For NaCoCl3 (Cmcm), the biaxial strain in the (001) plane is sought at which the density comes to 3.226 g/cm³, with a tolerance of 0.005 g/cm³. Each run is a PBEsol calculation in VASP. Calculations are available only at -0.8, 0, +0.8 and +1.6 %.

A first calculation at 0 % yields 3.269 g/cm³. So far the value is too high. It is known that stretching a crystal usually lowers its density. The next run accordingly used +1.6 % and obtained 3.193 g/cm³.

A straight line through the previous two results crosses the target at about +0.91 %. Taking the nearest available setting, +0.8 %, yields 3.229 g/cm³. This meets the target 3.226 g/cm³ within the tolerance, and no further run is needed.